The aim here is to find the strain along [100] under uniaxial stress at which Sc5AlN6 (C2/m) has a mean nearest-neighbour distance of 2.1760 Å, give or take 0.0007 Å, using calculations with SevenNet-0+D3(BJ) in SevenNet 0.13.0. The calculations can only be run at a fixed set of settings, however: -1, -0.5, 0, +0.5 and +1 %.

The opening run is made at +0.5 % and returns 2.1739 Å.

At this point the value is too low. It is well established that stretching a crystal usually moves its atoms apart, so +1 % is the sensible next step. It gives 2.1772 Å. No available setting hits the target. The neighbouring settings +0.5 % and +1 % bracket 2.1760 Å, yet both miss it by more than the tolerance allows. The nearest result comes from +1 %, with 2.1772 Å. Interpolating linearly between them puts the target at roughly +0.82 %.